**Search over strain along [001] under uniaxial stress for a target band gap of SiO2 (I-42d)**

The target was a band gap of 5.857 eV for SiO2 (I-42d), with a tolerance of 0.004 eV, and the setting to find was the strain along [001] under uniaxial stress. All runs used PBEsol in Quantum ESPRESSO. Only the settings -2, -1, 0, +1 and +2 % were available for runs, so I could not check anything in between.

I started at 0 %, which gave 5.835 eV. The value was below the target, but a single run gave no direction, so I tried -1 % as well. That gave 5.855 eV. That matched the target of 5.857 eV within the tolerance, so I stopped.